**Which of the crystals of space group I4/m has the wanted density**

The question is which of 11 crystals of space group I4/m reaches a density of 5.2 g/cm³, to within 0.1 g/cm³. Each candidate is calculated separately with PBEsol, using VASP. The following table shows each candidate with its known mean atomic mass.

```
candidate  mean atomic mass (u)
Sr2CaRuO6                  41.2
Li4SnO4                    23.4
ZrO2                       41.1
Ag4TeSe5                   95.4
Sr2TaAlO6                  47.9
La2ReO5                    68.0
Sr2CaReS6                  59.4
Ba2CaTeO6                  53.8
HfRuPb2O6                  79.0
Li4ReO4                    30.9
Ca2ScAsO6                  29.6
```

To decide which candidate to try, we use what is known about crystals of space group I4/m. Earlier results show that those with a higher mean atomic mass mostly have a higher density.

We start with Li4SnO4, which gives 3.5 g/cm³. The result is below the target. The next choice is a crystal with a higher mean atomic mass: Sr2CaRuO6, at 41.2 u. It gives 5.1 g/cm³. No further crystals need to be checked, because this result is within the tolerance. This crystal is the one that was looked for.